We searched for the pressure that brings the volume per atom of SnPbO3 (cubic perovskite) to 12.875 Å³ within 0.030 Å³, using PBEsol in VASP 6.6.1. Runs are available only at 0, 3, 6 and 9 GPa.

At 0 GPa, the starting value is 13.536 Å³.

With the value too high and given that pressure lowers the volume per atom, the search continues at 3 GPa: 13.300 Å³.

A straight line through the last two runs reaches the target near 8.4 GPa. The nearest available setting, 9 GPa, gives 12.887 Å³.

The result is within tolerance, which ends the search after three runs.